In this example we search for a value of the biaxial strain in the (0001) plane. At that value, the density of HfSn3Se8 (P-3m1) should be 6.606 g/cm³, give or take 0.010 g/cm³. We use PET-OMat-S+D3(BJ) in UPET for every run. Keep in mind that only a few settings are available. They are -3.6, -2.4, -1.2 and 0 %.

Our starting point is 0 %. There the calculation gives 6.331 g/cm³. The current value is too low. Here the physics helps, since stretching a crystal usually lowers its density. The next setting is therefore -1.2 %. It gives 6.427 g/cm³. Let us use a straight line through the last two results. It suggests about -3.4 %. The closest setting we can run is -3.6 %. The result there is 6.611 g/cm³. The result is close enough to the target of 6.606 g/cm³. We can stop the search now.